At what thickness of a film with (001) faces does the electron affinity of AlN (rock salt) reach 1.373 eV, within 0.004 eV? Calculations with PBEsol in ABINIT 10.8.3 were used to find out. Calculations are available only at the following settings: 4, 10.1, 16.2 and 22.2 Å.

A first calculation at 10.1 Å yields 1.445 eV.

The value is above the target. With only one point the direction is not yet known, so we tried 16.2 Å next and got 1.381 eV.

Still short of the target, though in the right direction. A run further along, at 22.2 Å, yields 1.372 eV.

That meets the target within the tolerance, which ends the search after three runs.